### Search for a target volume per atom among crystals of space group R3m

The search seeks, among 15 crystals of space group R3m, one with a volume per atom of 22.3 Å³ to within 0.7 Å³, calculating each candidate in turn with PBE in SIESTA. The mean atomic mass of each candidate is already known:

```json
[
  {"candidate": "Ta2Si3C5", "mean atomic mass (u)": 50.62},
  {"candidate": "CdGeN2", "mean atomic mass (u)": 53.26},
  {"candidate": "Al2NiAg", "mean atomic mass (u)": 55.13},
  {"candidate": "SnPbTeS", "mean atomic mass (u)": 121.39},
  {"candidate": "B4Sb2PN", "mean atomic mass (u)": 41.47},
  {"candidate": "GaIn4As3P2", "mean atomic mass (u)": 81.57},
  {"candidate": "Hf2NbN2", "mean atomic mass (u)": 95.58},
  {"candidate": "Cd5TeSeS3", "mean atomic mass (u)": 86.48},
  {"candidate": "MnZnSe2", "mean atomic mass (u)": 69.56},
  {"candidate": "GaAuTeS", "mean atomic mass (u)": 106.59},
  {"candidate": "Ti2Ni2SiGe", "mean atomic mass (u)": 52.31},
  {"candidate": "CdCuS2", "mean atomic mass (u)": 60.02},
  {"candidate": "SiGe", "mean atomic mass (u)": 50.36},
  {"candidate": "GaInN2", "mean atomic mass (u)": 53.14},
  {"candidate": "K4ZnBiAs", "mean atomic mass (u)": 72.24}
]
```

Candidates are selected according to a trend among crystals of space group R3m: earlier results show that a higher mean atomic mass mostly goes with a larger volume per atom.

Calculation begins with K4ZnBiAs, whose volume per atom is 41.6 Å³. To lower the result, B4Sb2PN, with a lower mean atomic mass of 41.47 u, is calculated next: 14.0 Å³. A straight line through the last two results puts the target at a mean atomic mass of about 50.72 u. Of those left, Ta2Si3C5 comes nearest (50.62 u) and gives 12.1 Å³. With Ta2Si3C5 the result moved away from the target, so mean atomic mass is an imperfect guide. Since the value is too low, MnZnSe2 follows, with its higher mean atomic mass of 69.56 u. The result is 25.1 Å³. The last two results, joined by a straight line, point to a mean atomic mass near 65.48 u. Among those left, CdCuS2 at 60.02 u is closest, and it gives 21.9 Å³. The search ends here, as this crystal fulfils the requirement.